At which pressure does the minimum optical phonon frequency of Zr (hcp) reach 60.77 cm⁻¹, within 0.80 cm⁻¹? I answer this question with PET-OMAD-S calculations in UPET. I can only run the calculation at the following settings: 0, 2, 4 and 6 GPa.

I start with a run at 6 GPa and obtain 54.89 cm⁻¹. Since I began at an extreme setting and the value was too low, every remaining candidate lies on one side of it. I therefore move to 2 GPa and obtain 62.78 cm⁻¹. Somewhere between 2 GPa and 6 GPa the target must be reached, so I run 4 GPa next. The result is 59.01 cm⁻¹. Neither 2 GPa nor 4 GPa gives a result within the tolerance, although the target of 60.77 cm⁻¹ lies between them and no setting is available in between. The closest is 4 GPa with 59.01 cm⁻¹. Interpolating linearly, I estimate that the target is reached at about 3.1 GPa.